### Crystals of three elements with a prescribed volume per atom

Which of 12 crystals of three elements has a volume per atom of 13.8 Å³, within 0.5 Å³? Candidates are calculated one after another with LDA in SIESTA. For every candidate the mean atomic mass is already available:

| candidate | structure | mean atomic mass (u) |
|---|---|---|
| Ta2Se3S | P3m1 | 105.1 |
| HfV3Si4 | Pm | 55.5 |
| ZrSiC2 | P6_3mc | 35.8 |
| ZnSiN2 | P-6m2 | 30.4 |
| YAlN2 | R-3m | 36.0 |
| Al5RuW2 | P4/mmm | 75.5 |
| SnPbO2 | P4mm | 89.5 |
| MnIrS4 | P2_1/c | 62.6 |
| Zr2CN | Pmmn | 52.1 |
| IrTe6Cl3 | R-3c | 106.4 |
| Zr4TiN5 | R-3m | 48.3 |
| GaIn6P7 | R3 | 69.7 |

Earlier results for crystals of three elements show that those with a higher mean atomic mass mostly have a larger volume per atom. This guides the choice among the candidates.

The first candidate is Al5RuW2, with a volume per atom of 14.4 Å³.

Too high a value calls for a lower mean atomic mass. The candidate MnIrS4, with 62.6 u, is calculated next and gives 13.7 Å³.

With this result, the crystal sought has been found, and the search stops after two runs.